Finding the thickness of a film with (110) faces that gives CdS (rock salt) the wanted surface energy

We searched for the thickness of a film with (110) faces that brings the surface energy of CdS (rock salt) to 0.739 J/m² within 0.005 J/m², calculating each setting with PBEsol in VASP. Calculations are available only at 5.7, 9.5, 13.4 and 17.2 Å, so the answer is limited to these settings.

The search began at 13.4 Å, where the value is 0.724 J/m². This is too low, and since one run does not show which way to go, we made a second run at 17.2 Å, which gives 0.722 J/m². The value moved away from the target, and the next run was therefore at 5.7 Å, on the opposite side. It gives 0.823 J/m². Since the results at 5.7 Å and 13.4 Å bracket the target, the next run was at 9.5 Å, in between. It gives 0.742 J/m². This lies within the tolerance around the target of 0.739 J/m², so the search ends after four runs.